For Zr4Al3 (P6/mmm), the aim is a strain normal to the plane of 1.6 %, within 0.1 %, by adjusting the biaxial strain in the (0001) plane. Each run is calculated with PBEsol in SIESTA. No settings other than -2.4, -1.2, +1.2 and +2.4 % were accessible to the calculations.

The search starts at −1.2 %, which gives 0.7 %.

The result is too low, and because a crystal that is stretched in a plane usually gets thinner across it, the search moves to −2.4 %, where the value is 1.6 %. This is close enough to the target, and two runs suffice.